**A crystal with a given defect formation energy among molybdenum vacancies**

Among 11 molybdenum vacancies, we look for one with a defect formation energy of 1.20 eV, to within 0.08 eV. Candidates are calculated one after another with PET-OMat-S in UPET. From earlier calculations, the candidates have the following maximum shifts of a host atom:

\begin{tabular}{lrrr}
\hline
candidate & crystal structure & defect & max. shift of a host atom (Å) \\
\hline
Al8NiCuMo2 & P4/mmm & Mo vacancy (next to 8 Al and 2 Ni), cell of 23 atoms & 0.080 \\
CoRu2Mo & P4/mmm & Mo vacancy, cell of 31 atoms & 0.035 \\
MoS2 & – & Mo vacancy, sheet, cell of 35 atoms & 0.065 \\
TiMoN2 & C2/m & Mo vacancy (site 3 of 3), cell of 31 atoms & 0.174 \\
Fe3Mo & P6\_3/mmc & Mo vacancy, cell of 23 atoms & 0.072 \\
VMo3N4 & P-3m1 & Mo vacancy (site 1 of 2), cell of 31 atoms & 0.187 \\
TaMoN2 & P-3m1 & Mo vacancy (site 1 of 2), cell of 31 atoms & 0.151 \\
NbAlMoC & P-6m2 & Mo vacancy, cell of 31 atoms & 0.058 \\
TaWMo2N4 & P2/m & Mo vacancy (site 1 of 2), cell of 31 atoms & 0.134 \\
Nb4WMo5 & P4/mmm & Mo vacancy (site 1 of 3), cell of 39 atoms & 0.027 \\
ZrMoTe8 & P422 & Mo vacancy, cell of 39 atoms & 0.310 \\
\hline
\end{tabular}

The choice of candidate rests on a trend from earlier results for molybdenum vacancies. Those with a larger maximum shift of a host atom mostly show a lower defect formation energy.

We start with the Mo vacancy in CoRu2Mo and obtain 2.95 eV.

Too high, so we move to a larger maximum shift of a host atom. For the Mo vacancy in VMo3N4, with 0.187 Å, the result is 1.20 eV.

This is the crystal sought. It was found after two runs.